Which of 10 crystals that contain tungsten has a transverse speed of sound of 1.73 km/s, within 0.07 km/s? Each candidate is calculated in turn. The calculations use CHGNet 0.3.0 in the chgnet package. For each candidate, the mean nearest-neighbour distance is known from previous calculations. The table collects these values.

```
candidate	structure	mean nearest-neighbour distance (Å)
VWO5	Pmn2_1	1.838
GaCuW2O8	P2	1.919
TiWO5	Pmn2_1	1.845
WSiO4	P-42_1m	1.831
Hf2WSiO8	P2	1.917
WMo3O12	Im-3m	1.924
ZrWSi2O8	Pm	1.888
TaW2	Fmmm	2.744
TaW2O8	Cmmm	1.965
Zr3WO8	P1	2.105
```

Among crystals that contain tungsten, a larger mean nearest-neighbour distance mostly goes with a lower transverse speed of sound. Earlier results show this. The choice of candidate follows from it. The search starts with WSiO4. The result is 3.23 km/s. The result is above the target. So a crystal with a larger mean nearest-neighbour distance comes next: TaW2, at 2.744 Å. It yields 1.56 km/s. Too low. The next pick is Zr3WO8, whose mean nearest-neighbour distance is smaller, at 2.105 Å. The result is 2.63 km/s. In total, three runs were made. None produced the wanted crystal. Judging by the results and the guiding rule, the mean nearest-neighbour distance sought lies between 2.105 Å and 2.744 Å. No remaining candidate has a mean nearest-neighbour distance in that span. The closest value, 1.56 km/s, belongs to TaW2.